Searching crystals that contain boron for a wanted longitudinal speed of sound

Which of 11 crystals that contain boron has a longitudinal speed of sound of 4.803 km/s, within 0.200 km/s? We calculate the longitudinal speed of sound with PET-OMAD-S in UPET 0.3.1, one candidate at a time. Here are the values of mean nearest-neighbour distance for the candidates, known from earlier calculations.

```
candidate,mean nearest-neighbour distance (Å)
BAs (wurtzite),2.07
AlIn2BSb2As2 (Amm2),2.41
BP (wurtzite),1.95
OsB2 (P6_3/mmc),1.97
Sr2BIN2 (R-3m),2.08
Al3Ga2BP6 (P3m1),2.26
Zr2TaB6 (R-3m),2.02
B4Sb3P (P-43m),2.10
YRu3B2 (P6/mmm),2.31
SrTiB4C4 (P4/m),1.74
Sc3TlB (Pm-3m),2.51
```

We can use what earlier results tell us about crystals that contain boron. In these, the ones with a larger mean nearest-neighbour distance mostly have a lower longitudinal speed of sound, and this steers the search. The search opens with B4Sb3P, whose calculated longitudinal speed of sound is 6.091 km/s. That is too high, so next we take a crystal with a larger mean nearest-neighbour distance: Al3Ga2BP6, whose mean nearest-neighbour distance is 2.26 Å. It gives 6.900 km/s. With Al3Ga2BP6 we ended up further from the target, contrary to the rule of thumb. Clearly mean nearest-neighbour distance does not decide everything, and we continue. We are too high, which points to a crystal with a larger mean nearest-neighbour distance. With 2.51 Å, Sc3TlB fits, and it gives 4.878 km/s. So this crystal is the one we were searching for, and we can stop here.